The aim is the share of Zn replaced by Hg at which the mean nearest-neighbour distance of MgZn3Cd2O6 (Cm) comes to 2.016 Å, within 0.008 Å. The runs use PBEsol in Quantum ESPRESSO. Calculations are available only at 0, 33.3, 66.7 and 100 %.

Starting at 66.7 %, the value is 2.063 Å. Above the target, and with one run the way to go is unclear. The run at 33.3 % gives 2.042 Å. Right direction, not far enough. The run at 0 % gives 2.002 Å. No available setting reaches 2.016 Å within tolerance. The target lies between the results for 0 % and 33.3 %, and 0 % is the closer, at 2.002 Å. A linear estimate places the target at about 12 %.

All runs described above are listed below in the order they were made.

```
share replaced (%)  mean nearest-neighbour distance (Å)
66.7                                              2.063
33.3                                              2.042
0                                                 2.002
```